# Target density for GaAlN2 (P3m1): search over biaxial strain in the (11-20) plane

At which biaxial strain in the (11-20) plane does the density of GaAlN2 (P3m1) reach 4.737 g/cm³, within 0.010 g/cm³? Calculations with PBEsol in VASP 6.6.1 answer this. Runs are possible only at -1, 0, +1 and +2 %.

The first run, at +2 %, gives 4.609 g/cm³.
It is known that stretching a crystal usually lowers its density. As the value so far is too low, 0 % is chosen next and yields 4.741 g/cm³.
This is within the tolerance, so the search ends.
An exact value of 4.737 g/cm³ would lie at about +0.06 %, by interpolation.